What share of Te replaced by Se puts the band gap of GeTe (single layer) at 0.73 eV? Within 0.01 eV is good enough. We try settings one by one with LDA in CP2K. We can't pick any setting we like. We can run at 0, 37.5, 50, 75 and 100 %, and only there.

First run: 100 %. Result: 0.85 eV.

Too high at the extreme setting. So we can drop that end and look only the other way. 75 % is next. The result is 0.79 eV.

The straight line through the last two results reaches the target near 50 %. So next is 50 %, the closest we have. That gives 0.76 eV.

A linear estimate from the last two runs says about 25 %. Closest available is 37.5 %. It gives 0.72 eV.

Close enough to 0.73 eV. We can stop.